Selection among films that contain sodium of a crystal with a prescribed ionisation energy

Among 12 films that contain sodium, a crystal is sought whose ionisation energy is 5.5 eV, to within 0.1 eV. For this purpose the ionisation energy is calculated candidate by candidate with PBE+D3(BJ) using VASP. The structures used here had previously been relaxed with PBEsol. Earlier calculations provide the band gap for every candidate. These values are collected in the following table.

| candidate | crystal structure | film | band gap (eV) |
|---|---|---|---|
| KNaLi2Te2(110) | Pmma | 7.0 Å | 1.780 |
| Na2BrCl(110) | P4/mmm | 11.5 Å | 4.669 |
| NaLiAl2Se4(110) | C222_1 | 13.2 Å | 2.445 |
| NaBiS2(11-20) | R-3m | 16.1 Å | 1.545 |
| NaI(110) | – | 11 Å, Na at the surface | 3.190 |
| Na3PS4(001) | I-43m | 13.8 Å | 2.436 |
| NaZnP(100) | P4/nmm | 8.0 Å | 0.707 |
| Na3LiS4(11-20) | P-6m2 | 6.5 Å | 1.259 |
| Na3Ag2Cl5(010) | Immm | 11.0 Å | 2.160 |
| Na3Ag2I5(110) | – | 11 Å, Ag at the surface | 1.810 |
| NaZnAs(100) | P4/nmm | 10.3 Å | 0.198 |
| Na3AlP2(001) | Ibam | 9.0 Å | 1.046 |

The choice is guided by a trend seen in earlier results for films that contain sodium: among them, a larger band gap mostly goes with a higher ionisation energy.

For the first candidate, Na3Ag2Cl5(010), the calculation gives 5.1 eV.

Since the value falls short of the target, a candidate with a larger band gap is chosen, namely NaLiAl2Se4(110) (2.445 eV). The calculation yields 5.5 eV.

This crystal meets the target of 5.5 eV within the tolerance and is thus the one that was sought. The search required two runs.